Problem: for Mo2Se3S (Pmn2_1), which biaxial strain in the (001) plane brings the band gap to 1.032 eV within 0.006 eV? Each trial is an r2SCAN+rVV10 calculation in VASP 6.6.1. The structures had been relaxed beforehand with a different method, r2SCAN+D3(BJ). We may compute the crystal at -2.4, -1.6, -0.8 and 0 % and at no other setting.

A first run at 0 % yields 0.908 eV. Too low already at the end setting: this leaves only the settings on one side. Trying -1.6 % next gives 0.989 eV.

A straight line through the last two runs reaches the target at about -2.45 %. The nearest available setting is -2.4 %, which gives 1.029 eV. Close enough to 1.032 eV, within the tolerance. Done.

The complete sequence of runs is given in the table that follows.

| strain (%) | band gap (eV) |
|---|---|
| 0 | 0.908 |
| -1.6 | 0.989 |
| -2.4 | 1.029 |